### Finding the thickness of a film with (11-20) faces at which GaInF6 (R-3) reaches a target electron affinity

The electron affinity of GaInF6 (R-3) should come to 7.037 eV, within 0.030 eV. Calculations in CP2K with LDA show at which thickness of a film with (11-20) faces this happens. All structures were relaxed with r2SCAN before these calculations. Runs are possible only at 5.2, 7.8, 10.3 and 12.9 Å.

At 10.3 Å, the first result is 6.937 eV. That is too low. One run does not show which way to go, so a second run follows at 7.8 Å. It gives 6.770 eV.

The result moves further from the target, so we switch to the other side and run at 12.9 Å. It yields 7.040 eV. This meets the target of 7.037 eV within the tolerance, and the search stops.